The target is a Young's modulus of 86.45 GPa, within 6.00 GPa, among 12 crystals of three elements. Each candidate's Young's modulus is calculated in turn with SevenNet-l3i5+D3(BJ) in SevenNet.

For each candidate, the mean nearest-neighbour distance is known from previous calculations:

<table>
<tr><th>candidate</th><th>structure</th><th>mean nearest-neighbour distance (Å)</th></tr>
<tr><td>ZnSn3O4</td><td>Pmm2</td><td>2.12</td></tr>
<tr><td>NaBiSe2</td><td>R-3m</td><td>2.95</td></tr>
<tr><td>Sb2Te2S</td><td>R3m</td><td>2.91</td></tr>
<tr><td>MgZn5O6</td><td>R3</td><td>1.98</td></tr>
<tr><td>Sc5AlN6</td><td>P2/m</td><td>2.18</td></tr>
<tr><td>In2CS</td><td>R3m</td><td>2.28</td></tr>
<tr><td>TiPtS4</td><td>P2/m</td><td>2.40</td></tr>
<tr><td>HfSi5C6</td><td>P3m1</td><td>1.90</td></tr>
<tr><td>Li2BiCl5</td><td>I4/m</td><td>2.43</td></tr>
<tr><td>Al3InO6</td><td>Cm</td><td>1.83</td></tr>
<tr><td>Al5AsP4</td><td>R3m</td><td>2.36</td></tr>
<tr><td>In2AsP</td><td>P-4m2</td><td>2.59</td></tr>
</table>

Among crystals of three elements, a larger mean nearest-neighbour distance has mostly gone with a lower Young's modulus in earlier results. That guided the choice here.

First candidate: Sc5AlN6, giving 340.66 GPa.

The result is above the target, so I took NaBiSe2, with a larger mean nearest-neighbour distance of 2.95 Å. It gives 49.30 GPa.

The last two results give a linear estimate of about 2.85 Å for the mean nearest-neighbour distance. Among the remaining candidates, Sb2Te2S is nearest at 2.91 Å. It gives 45.60 GPa.

Against the rule of thumb, Sb2Te2S moved the value away from the target. The mean nearest-neighbour distance evidently does not decide alone. I continued from there. Since the value is too low, the next choice is In2AsP, whose mean nearest-neighbour distance is smaller at 2.59 Å. The result is 72.71 GPa.

A straight line through the last two results puts the target at a mean nearest-neighbour distance of about 2.43 Å. Of those left, Li2BiCl5 comes nearest (2.43 Å), and it gives 26.77 GPa.

Contrary to expectation from mean nearest-neighbour distance, the result for Li2BiCl5 lies further from the target. The search continues with another candidate. Since the value is too low, the next choice is In2CS, whose mean nearest-neighbour distance is smaller at 2.28 Å. The result is 82.28 GPa.

That meets the target of 86.45 GPa, and the search stops after six runs.